At which share of Li replaced by Na does the shear modulus of LiH (rock salt) reach 34 GPa? We allow a tolerance of 1 GPa and find the answer with PBEsol calculations in VASP. Only the following settings are open to us for calculations: 0, 25, 50, 75 and 100 %. Any answer must come from one of these.

The search starts at 50 %, where the result is 27 GPa.

We are too low so far. A single run does not show which way to go, so a second run at 25 % is needed. It gives 34 GPa. That result lies within the tolerance, and we can stop here. The search took two runs.